Among 16 crystals that contain germanium, one with a mean nearest-neighbour distance of 2.99 Å, within 0.04 Å, is sought. Candidates are calculated one at a time with PBEsol in GPAW.

The candidates and their known mean atomic mass are these:

```
candidate             mean atomic mass (u)
Si3Ge13 (Cm)                            64
Cd2Ge (antifluorite)                    99
Cd4Ge4As3P5 (Cm)                        70
Ru2SiGe (P2_1)                          76
CsGeI2Br (Pmm2)                        108
Ti4Co7Ge6 (Im-3m)                       61
Si9Ge7 (Pm)                             48
Ge3Sn (R3m)                             84
Si6Ge5C (P31m)                          45
Sc3GeSn (Pm-3m)                         65
Si4GeC5 (I-4m2)                         25
NiGe (NiAs type)                        66
TaW3Si6Ge2 (Cm)                         87
Si5GeC4 (Imm2)                          26
Ba2Ni5Ge4 (C2/m)                        78
TiGeO4 (I-4)                            31
```

The choice is guided by earlier results for crystals that contain germanium, in which the mean nearest-neighbour distance is mostly larger where the mean atomic mass is higher.

The first candidate is Ge3Sn, with a mean nearest-neighbour distance of 2.51 Å. Since the result is too low, CsGeI2Br is taken next, with its higher mean atomic mass of 108 u. It gives 2.97 Å. With this value inside the tolerance, the search is complete after two runs.